Target: a band gap of 2.03 eV, within 0.08 eV. Candidates: 10 crystals of space group P-4m2. Each is calculated in turn with SCAN in VASP. Before these calculations, all structures were relaxed with r2SCAN. The candidates and their known mean atomic masses are as follows.

```json
[
  {"candidate": "Hf3WO8", "mean atomic mass (u)": 71},
  {"candidate": "Mg2Co3Cu3C2", "mean atomic mass (u)": 44},
  {"candidate": "ZrGeO4", "mean atomic mass (u)": 38},
  {"candidate": "In2BiSb", "mean atomic mass (u)": 140},
  {"candidate": "Cd2SeS", "mean atomic mass (u)": 84},
  {"candidate": "TiGeO4", "mean atomic mass (u)": 31},
  {"candidate": "NiPd2MoGe2", "mean atomic mass (u)": 85},
  {"candidate": "HfGeO4", "mean atomic mass (u)": 53},
  {"candidate": "ZrTiSe4", "mean atomic mass (u)": 76},
  {"candidate": "Pt2NCl", "mean atomic mass (u)": 110}
]
```

Earlier results cover crystals of space group P-4m2. Within this group, the band gap is mostly smaller when the mean atomic mass is higher. This trend guides the next choice.

The search starts with NiPd2MoGe2. The calculated band gap is 0.00 eV.

Since the value is too low, TiGeO4 follows. Its mean atomic mass of 31 u is lower. The calculation gives 2.62 eV.

By a straight line through the last two points, the target needs a mean atomic mass of about 43 u. Of the remaining crystals, Mg2Co3Cu3C2 is closest with 44 u. It yields 0.00 eV.

Linear estimate: mean atomic mass of about 34 u. Nearest remaining candidate: ZrGeO4, at 38 u. Result: 1.55 eV.

Outcome: no crystal found. Range expected for the mean atomic mass: 31 u to 38 u. This range follows from the results so far and the search rule. No untried candidate lies within it. Closest result: 1.55 eV, obtained for ZrGeO4. Runs made in total: four runs.